This section seeks, among 9 films with (11-20) faces, one whose electron affinity is 3.87 eV within 0.05 eV. Each candidate is calculated in turn with LDA in CP2K. The crystal structures had been relaxed beforehand with PBEsol. Values of the band gap, known from earlier calculations, are collected below for all candidates.

```
candidate           crystal structure    film  band gap (eV)
Ga3AlAs4(11-20)                   R3m   6.0 Å            0.2
CdTe(11-20)                  wurtzite   6.9 Å            1.9
InBP2(11-20)                      R3m   7.3 Å            0.6
GaInN2(11-20)                    P3m1  10.1 Å            0.7
InAgS2(11-20)                    P3m1   4.1 Å            1.8
ZrSiC2(11-20)                     R3m   6.6 Å            0.7
Ga2In3As2P3(11-20)                R3m   4.1 Å            1.6
In3AsP2(11-20)                   P3m1   6.3 Å            0.5
In2CS(11-20)                      R3m   7.6 Å            0.5
```

Among films with (11-20) faces, a larger band gap has mostly gone with a smaller electron affinity in earlier results, and the choice of candidates follows this.

First, InBP2(11-20) is calculated, giving an electron affinity of 4.66 eV. With the value too high, Ga2In3As2P3(11-20) follows, having a larger band gap of 1.6 eV. It gives 3.85 eV. This crystal is therefore the one that was sought.